Which of 10 crystals of space group F-43m has a density of 9.41 g/cm³, within 0.60 g/cm³? Candidates are calculated one by one with PBEsol in VASP.

Already at hand is the mean atomic mass of every candidate:

| candidate | mean atomic mass (u) |
|---|---|
| Li2MgCd | 38 |
| SrCaZrHfO6 | 49 |
| EuZnCdPd | 109 |
| TaIrWMo | 163 |
| RbKNaInCl6 | 48 |
| LaGdNi4 | 88 |
| TaW2Mo | 161 |
| RbKVF6 | 32 |
| MgAl4CdO8 | 27 |
| TaNbMn4 | 82 |

In earlier results on crystals of space group F-43m, mean atomic masses and densities mostly rise together: a higher mean atomic mass, a higher density. That guides the choice.

1. A first run on RbKVF6 returns a density of 2.64 g/cm³.
2. To bring the value up, the next candidate has a higher mean atomic mass: LaGdNi4 (88 u). It returns 9.61 g/cm³.

Done in two runs: this crystal is the one that was looked for.